**Setting the biaxial strain in the (001) plane to match a wanted mean nearest-neighbour distance for Al2O3 (C2/m)**

Goal of this workflow: a mean nearest-neighbour distance of 1.790 Å (within 0.001 Å) for Al2O3 (C2/m), reached by adjusting the biaxial strain in the (001) plane. Each run is a PBE calculation in VASP. You can choose from -2, -1, 0, +1 and +2 %. Other settings cannot be run.

Our first setting is 0 %, which gives 1.803 Å. Running -1 % next gives 1.796 Å. This setting was chosen because the value was too high and stretching a crystal usually moves its atoms apart. Drawing a straight line through the last two points puts the target near -1.9 %. We run at -2 %, the closest setting we can use, and get 1.790 Å. The result falls within the tolerance, which completes the search.